Question: which strain along [1-100] under uniaxial stress gives GaN (wurtzite) a volume per atom of 11.483 Å³, to within 0.010 Å³? Runs with VASP at the SOGGA11 level settle it. No setting other than -2.4, -1.2, 0, +1.2 and +2.4 % can be run.

A first calculation at 0 % yields 11.392 Å³.

With the value too low and given that stretching a crystal usually gives it more volume, the search continues at +1.2 %: 11.454 Å³.

The last step went the right way but not far enough, so the next run is at +2.4 %. It gives 11.517 Å³.

The target of 11.483 Å³ falls between the results for +1.2 % and +2.4 %, two adjacent settings, and neither result is within tolerance. So no setting fits. The closest is +1.2 % (11.454 Å³), and a straight line between the two meets the target at roughly +1.8 %.